The aim is to find the share of Te replaced by S at which CdCu2SnTe4 (I-42m) has a volume per atom of 22.63 Å³, within 0.40 Å³. Method: PBEsol in VASP. The available settings are 0, 12.5, 50, 75 and 100 %, and no others can be run.

Starting at 12.5 % gives 28.28 Å³.

Too high. One point gives no direction, so the next run is at 75 %, with 22.71 Å³. That result is close enough to 22.63 Å³. The search stops after two runs.